## The density of crystals of two elements and the search for a target value

The question is which of 13 crystals of two elements reaches a density of 8.335 g/cm³, to within 0.400 g/cm³. Each candidate is calculated in turn using PBE in VASP.

The mean atomic mass is already known for each candidate and is listed in the table below.

```
candidate,mean atomic mass (u)
HfO2 (P4_2/mnm),70.16
Pb5P (R32),177.83
SnS (Pnma),75.38
InSn (CsCl type),116.76
TiAu (WC type),122.42
Co2Ir (C2/m),103.36
Au5Hg (P3m1),197.57
NiGe (P2_13),65.66
MgZn (CsCl type),44.84
WB2 (P6/mmm),68.49
NbSb2 (C2/m),112.14
WSi2 (P6_422),80.00
YN (WC type),51.46
```

Among crystals of two elements, a higher mean atomic mass has mostly come with a higher density in earlier results. The search used this to decide which candidate to try. The first candidate is WB2, and its density comes out as 12.812 g/cm³. Too high, so a crystal with a lower mean atomic mass is tried: MgZn, at 44.84 u, which gives 4.131 g/cm³. The last two results give a linear estimate of about 56.29 u for the mean atomic mass. Among the candidates left, YN is closest with 51.46 u, and its result is 5.748 g/cm³. Too low, so a crystal with a higher mean atomic mass is tried: NiGe, at 65.66 u, which gives 8.220 g/cm³. This crystal is therefore the one the search was looking for.